### Searching crystals that contain cadmium for a target mean nearest-neighbour distance

I looked for a crystal among 12 crystals that contain cadmium with a mean nearest-neighbour distance of 2.95 Å, give or take 0.03 Å. Each candidate was calculated in turn with PBE in GPAW. The table below lists the mean atomic mass of each candidate, which was already known.

| candidate | structure | mean atomic mass (u) |
|---|---|---|
| CdHgTeS | Pmm2 | 118 |
| ZnCd2S3 | Imm2 | 64 |
| Cd2HgTe2Se | P3m1 | 127 |
| CdHgO2 | P4/mmm | 86 |
| CdSnO2 | I4mm | 66 |
| LiCd2Ge | F-43m | 76 |
| Sr2GaCdBi4 | I-4m2 | 149 |
| Cd2AgAu | Heusler | 132 |
| Mg2CdO3 | Immm | 35 |
| BaCd2P2 | P-3m1 | 85 |
| BaCd2As2 | P-3m1 | 102 |
| CdPbS2 | R3m | 96 |

The choice follows a trend seen earlier among crystals that contain cadmium, where a higher mean atomic mass mostly goes with a larger mean nearest-neighbour distance. For CdHgTeS, the first one I calculated, the mean nearest-neighbour distance is 2.70 Å. Too low. I moved to Cd2AgAu, whose mean atomic mass is higher at 132 u, and got 2.93 Å. That matches the target of 2.95 Å within the tolerance, so this crystal is the one, found after two runs.